Finding a crystal with a wanted elastic constant C44 among crystals of space group Pm-3m that contain carbon

Among 8 crystals of space group Pm-3m that contain carbon, which reaches an elastic constant C44 of 88 GPa to within 5 GPa? Calculations with VASP 6.6.1 at the r2SCAN level, one crystal at a time, decide it. The table lists the formation energy of each candidate, taken from earlier calculations.

```
candidate,formation energy (eV/atom)
Sc3TlC,-0.7922
HfAg3C,0.9656
Y3TlC,-0.6911
Ti3TaC4,-1.0282
Ti3AlC,-0.6923
Nb4CN3,-1.0444
Zr3TaC4,-1.0012
Ti4C3N,-1.2983
```

Earlier results for crystals of space group Pm-3m that contain carbon show that those with a higher formation energy mostly have a lower elastic constant C44, which guides the choice.

The first candidate is Y3TlC, with an elastic constant C44 of 67 GPa.

Below the target, hence Sc3TlC next, whose formation energy of -0.7922 eV/atom is lower. Result: 86 GPa.

The target, 88 GPa, is met within tolerance, so the search ends with this crystal after two runs.